Finding a crystal with the wanted formation energy among crystals that contain strontium

Among 9 crystals that contain strontium, we want one whose formation energy comes to -1.915 eV/atom, within 0.050 eV/atom. Calculations run one candidate at a time with PBE+D3(BJ) in the unnamed code. For each candidate, the mean nearest-neighbour distance from earlier calculations is as follows.

```
candidate      structure  mean nearest-neighbour distance (Å)
SrPbAsI             Pmm2                               2.9396
SrZrBr2O2           P4mm                               2.4926
Sr2CaFe2Sb2O8     I4/mmm                               2.1070
Sr2CaZn2Sb2O8     I4/mmm                               2.1375
SrPbAsBr            Pmm2                               2.8714
SrPbPI              Pmm2                               2.8786
Sr2CaCu2Sb2O8     I4/mmm                               2.1167
SrBiS2F           P4/nmm                               2.5643
Sr2CaCu2Bi2O8     I4/mmm                               2.1542
```

To pick the next candidate, it helps that in earlier results for crystals that contain strontium, those with a larger mean nearest-neighbour distance mostly had a higher formation energy.

1. The first candidate is SrZrBr2O2, and its formation energy comes out as -2.712 eV/atom.
2. That is too low, so a crystal with a larger mean nearest-neighbour distance is next: SrPbAsI, whose mean nearest-neighbour distance is 2.9396 Å. It gives -0.697 eV/atom.
3. The result is too high, so the next mean nearest-neighbour distance should be smaller. SrBiS2F has 2.5643 Å. It gives -1.922 eV/atom.

That matches the target of -1.915 eV/atom, and the search ends after three runs.